The aim is to find, among 8 crystals that contain scandium, a crystal whose band gap equals 1.11 eV to within 0.20 eV. Candidates are evaluated successively by r2SCAN calculations with the unnamed plane-wave code.

The shortest interatomic distance of each candidate, known from earlier calculations, is listed below.

| candidate | structure | shortest distance (Å) |
|---|---|---|
| RbScS2O8 | P-3m1 | 1.446 |
| NaScTl2F6 | Fm-3m | 2.019 |
| ScCl3 | ReO3 type | 2.482 |
| ScAl2 | cubic Laves | 2.672 |
| KScMo2O8 | P-3m1 | 1.721 |
| Cs2NaScCl6 | Fm-3m | 2.494 |
| ScAgSe2 | P-3m1 | 2.724 |
| ScAl3 | Cu3Au type | 2.889 |

The choice of the next candidate is informed by earlier results for crystals that contain scandium, in which the band gap tends to be smaller where the shortest interatomic distance is larger.

Calculation of the band gap of Cs2NaScCl6, the first candidate, gives 4.39 eV. The value lies above the target. The next candidate, ScAl3, has a larger shortest interatomic distance of 2.889 Å and gives 0.00 eV. From a straight line through the last two results, a shortest interatomic distance of about 2.789 Å is expected to meet the target. The remaining candidate nearest to this is ScAgSe2, at 2.724 Å, giving 0.98 eV. With this result, the desired crystal has been found after three runs in total.